## Selecting from crystals with the Heusler structure that contain cadmium by product of resistivity and mean free path

We are given 10 crystals with the Heusler structure that contain cadmium. We look for one whose product of resistivity and mean free path equals 18.773 ×10⁻¹⁶ Ω m² to within 0.200 ×10⁻¹⁶ Ω m². Each candidate is calculated separately with PBE in VASP.

Before starting, we collect the volume per atom of each candidate. These results come from earlier calculations and appear in the table below.

| candidate | volume per atom (Å³) |
|---|---|
| CdAg2Ge | 19.36 |
| ScCdAg2 | 19.48 |
| Sr2CdHg | 33.04 |
| Cd2AgAu | 19.41 |
| Li2CdPb | 20.22 |
| BaSrCd2 | 36.31 |
| MgCdAg2 | 18.94 |
| Cd2AgRh | 17.93 |
| SrCaCd2 | 31.08 |
| MgCd2Ag | 20.18 |

Among crystals with the Heusler structure that contain cadmium, a larger volume per atom mostly goes with a larger product of resistivity and mean free path. This is known from earlier results. It helps us choose the next candidate.

First we take Li2CdPb. Its product of resistivity and mean free path is 11.192 ×10⁻¹⁶ Ω m². This is too low. So we choose a crystal with a larger volume per atom: BaSrCd2, with 36.31 Å³. It gives 18.819 ×10⁻¹⁶ Ω m². The result agrees with the target 18.773 ×10⁻¹⁶ Ω m² within the tolerance. The search ends with this crystal after two runs.